Finding the strain along [001] under uniaxial stress that gives NiSe (P4_2/mmc) a target transverse strain

The target here is a transverse strain of 1.01 % for NiSe (P4_2/mmc), accepted within 0.10 %. Runs at different values of the strain along [001] under uniaxial stress are calculated with r2SCAN in VASP until one meets it. The set of settings for which runs can be carried out is fixed to -3, -1.5, +1.5 and +3 %.

A first run is made at +1.5 %. It gives -0.75 %. The current result is too low. Since a crystal that is stretched in one direction usually shrinks across it, the next setting is chosen on the side that corrects this, which is -3 %. It gives 1.41 %.

A linear estimate from the last two results places the target near -2.2 %. The next run is therefore at -1.5 %, the closest setting available, and it gives 0.68 %. At this point the search stops with no match. The results for -3 % and -1.5 % enclose the target of 1.01 %, but both lie outside the tolerance, and no setting exists between them. The closest result belongs to -1.5 %, which gives 0.68 %. A straight line through the two results meets the target at about -2.2 %.

Each run mentioned above is summarised in the table that follows, in the order it was made.

```json
[
  {"strain (%)": 1.5, "transverse strain (%)": -0.75},
  {"strain (%)": -3, "transverse strain (%)": 1.41},
  {"strain (%)": -1.5, "transverse strain (%)": 0.68}
]
```